Among 11 crystals that contain gallium, I am looking for one with a band gap of 0.6 eV, within 0.1 eV. I calculate the band gap one candidate at a time with revTPSS in VASP 6.6.1. For each candidate, the formation energy from earlier calculations is listed below.

| candidate | structure | formation energy (eV/atom) |
|---|---|---|
| ScAlGa2N4 | P-42m | -0.93 |
| Ga2Sn | P6_3/mmc | -0.02 |
| GaIn3S6 | R3 | -0.56 |
| Y2AlGa3N6 | Cm | -0.88 |
| Sc4AlGaN6 | Cmmm | -1.49 |
| GaIn3Sb4 | P-43m | -0.04 |
| YAlGaN3 | Imm2 | -0.91 |
| GaFe3 | Cu3Au type | -0.19 |
| AlGaCo2 | P4/mmm | -0.50 |
| GaB3P4 | P-43m | -0.16 |
| Ca3Ga | Fm-3m | -0.10 |

Earlier results for crystals that contain gallium show that those with a higher formation energy mostly have a smaller band gap, and I used this to guide my choice.

1. First I calculated Ca3Ga, and the band gap is 0.0 eV.
2. Since the result is too low, I moved to AlGaCo2, whose formation energy is lower at -0.50 eV/atom. The result is 0.0 eV.
3. The value is too low. So the next pick is YAlGaN3, whose formation energy is lower, at -0.91 eV/atom. It gives 1.4 eV.
4. Drawing a straight line through the two latest results suggests a formation energy of roughly -0.68 eV/atom. The closest remaining crystal is GaIn3S6, at -0.56 eV/atom, which yields 0.6 eV.

This is the crystal I was looking for, so the search ends after four runs.